**Finding the biaxial strain in the (001) plane that gives SnO2 (rutile) a chosen maximum zone-centre phonon frequency without LO shift**

The task: find the biaxial strain in the (001) plane at which SnO2 (rutile) has a maximum zone-centre phonon frequency without LO shift of 835.2 cm⁻¹, to within 3.0 cm⁻¹. We compute with rigid-ion Morse in LAMMPS. The set of possible settings consists of -1, 0, +1 and +2 % and nothing in between.

A first run at −1 % returns 880.6 cm⁻¹. The run at the extreme setting returns a value above the target. This leaves settings on one side only, and the next candidate there is 0 %. It yields 857.2 cm⁻¹.

A linear estimate puts the target at about +0.9 %. The closest available setting is +1 %, which yields 834.3 cm⁻¹. With this run the target 835.2 cm⁻¹ is met within the tolerance. The search is complete after three runs.